At which strain along [010] under uniaxial stress does the band gap of Si5Ge (C2/m) come to 1.082 eV, within 0.030 eV? We answer this with r2SCAN0 calculations in VASP 6.6.1. The structures used here come from a relaxation with LDA. We can run the calculation at -4.5, -3, -1.5 and 0 %, and at no other setting.

A run at 0 % comes first. It returns 1.661 eV.

An extreme setting was tried first. The value there is too high. Only one direction is left open. Setting -3 % is run next. It yields 1.331 eV.

A linear estimate puts the target at about -5.3 %. The closest setting we can use is -4.5 %. This yields 1.089 eV.

This is close enough. The search is complete after three runs.

Each run described above appears once in the next table. The rows follow the order of the calculations.

```
strain (%)	band gap (eV)
0	1.661
-3	1.331
-4.5	1.089
```